Among 9 crystals of space group Pm, the aim was a band gap of 0.18 eV to within 0.04 eV. Each candidate was calculated in turn with LAK in VASP. The geometries used here came from an earlier relaxation with rev-vdW-DF2.

Each candidate's mean atomic mass, known beforehand, is listed here.

```
candidate      mean atomic mass (u)
Ge3SnS4                       58.10
Pb4TeSe2S                    143.30
BaPbC2S2N2Cl2                 53.16
Ge3SnTe4                     105.88
GePbSeS                       97.72
CuGeSeS                       61.80
GeSnSeS                       75.59
Ge4TeSe2S                     76.02
Sn4TeSe2S                     99.06
```

We relied on a trend seen earlier for crystals of space group Pm, where those with a higher mean atomic mass mostly had a smaller band gap.

1. First, GeSnSeS was calculated and gave 1.00 eV.
2. Too high: the next choice was Sn4TeSe2S, whose mean atomic mass was higher at 99.06 u. The result was 0.73 eV.
3. The result was above the target, so Ge3SnTe4 came next, at a higher mean atomic mass of 105.88 u. It gave 0.17 eV.

This crystal was the one sought, which ended the search.